We now seek, among 13 crystals of space group Cmmm, a crystal with a volume per atom of 13.334 Å³, allowing 0.300 Å³. The volume per atom is obtained with PBEsol in the unnamed code for one candidate after another. What we know in advance is the mean atomic mass of each candidate, shown in the table below.

```
candidate    mean atomic mass (u)
TiNb3O8                     37.88
SnPb3Te4                   156.34
CoIr2Sn3                   133.25
LaGdCuO4                    60.53
SiSn3O8                     42.68
BiVO4                       53.99
NiIr2RuSi8                  64.07
TaNb3Ru4                   107.99
Mn3Co2PtGe6                 76.13
ZrSiO4                      30.55
HfSnO4                      60.20
HfTi2N                      72.06
MnCd2Re5Ge4                125.11
```

The choice is guided by what earlier results show for crystals of space group Cmmm: a higher mean atomic mass usually comes with a larger volume per atom.

First we calculate NiIr2RuSi8, which gives 14.576 Å³.

This is too high, so the next candidate should have a lower mean atomic mass: BiVO4, with a mean atomic mass of 53.99 u. It gives 12.656 Å³.

By a linear estimate the target should lie at a mean atomic mass of about 57.55 u. No remaining candidate is closer than HfSnO4, at 60.20 u, and its result is 12.362 Å³.

Contrary to the rule of thumb, HfSnO4 lies further from the target. Evidently the mean atomic mass is not the whole story, and we continue. Since the value is too low, the next candidate is LaGdCuO4, with a higher mean atomic mass of 60.53 u. Its result is 13.238 Å³.

Its result lies within the tolerance of the target, so this is the crystal sought, found after four runs.